Crystals of two elements with a prescribed shortest interatomic distance

Which of 13 crystals of two elements has a shortest interatomic distance of 1.984 Å, within 0.040 Å? Candidates are calculated one after another with PBEsol in the unnamed code.

Each candidate's mean atomic mass, known beforehand, is given in the following table.

```
candidate,mean atomic mass (u)
Sn4Pt (Ccce),133.98
ScAu (CsCl type),120.96
Ti2O3 (corundum),28.75
ZrIr3 (Cu3Au type),166.97
CoSn3 (Cmce),103.77
MgH2 (CdI2 type),8.77
RhPb (P6/mmm),155.06
CuCl (wurtzite),49.50
ScCo (CsCl type),51.94
Fe3Pt (Cu3Au type),90.65
Sc2Al (P6_3/mmc),38.96
ScBi (rock salt),126.97
GaN (rock salt),41.87
```

For crystals of two elements, earlier results show that the shortest interatomic distance is mostly larger where the mean atomic mass is higher. This rule guides which candidate comes next.

CoSn3 comes first. Its shortest interatomic distance is 2.671 Å.

Since the result exceeds the target, MgH2 follows, its mean atomic mass being lower at 8.77 u. The result is 1.956 Å.

The search ends here, since this crystal meets the target of 1.984 Å.